Screening crystals of space group Cm that contain sulfur for a set value of band gap

The search concerns 11 crystals of space group Cm that contain sulfur. The aim is to find one with a band gap of 0.4 eV ± 0.1 eV, calculating the candidates one at a time with PBE in SIESTA 5.4.2.

Earlier calculations provide the following formation energy for the candidates.

| candidate | formation energy (eV/atom) |
|---|---|
| CdHgS2 | −0.509 |
| Cd2SeS | −0.650 |
| Zn4Se3S | −0.686 |
| Cd10Te8SeS | −0.427 |
| Zn2SeS | −0.786 |
| Mg5Zn3TeSeS6 | −1.098 |
| ZnHgS2 | −0.571 |
| Cu2As2TeSe2S3 | 0.018 |
| Zr4Se3S5 | −1.616 |
| Mg8TeSeS6 | −1.334 |
| Hg2SeS | −0.403 |

For crystals of space group Cm that contain sulfur, earlier results indicate that the band gap is mostly smaller where the formation energy is higher. This serves as a guide.

Starting with Cu2As2TeSe2S3, the result is 0.0 eV. A value below the target calls for a lower formation energy. The choice is Hg2SeS, whose formation energy is −0.403 eV/atom, and its result is 0.0 eV. The value lies below the target. Next comes Zn4Se3S, which has a lower formation energy, namely −0.686 eV/atom, and gives 1.4 eV. A straight line through the two most recent points reaches the target at a formation energy of roughly −0.484 eV/atom. The nearest candidate left is CdHgS2, at −0.509 eV/atom, and its result is 0.4 eV. This crystal fulfils the condition. The search ends after four runs.